# Finding the biaxial strain in the (010) plane that gives Fe3CoB2 (Fmm2) a chosen in-plane stress

The task is to find the biaxial strain in the (010) plane at which Fe3CoB2 (Fmm2) has an in-plane stress of 3.68 GPa. A result within 0.90 GPa counts. We use LDA in the unnamed code. The available settings are -1.6, -0.8, +0.8 and +1.6 %. No values in between can be computed here.

The first run is at +1.6 %. It gives 8.39 GPa. We are too high at the moment. Recall that more stretching needs more tensile stress. This points us to +0.8 %, which gives 4.30 GPa. This is close enough to the target of 3.68 GPa. We stop here.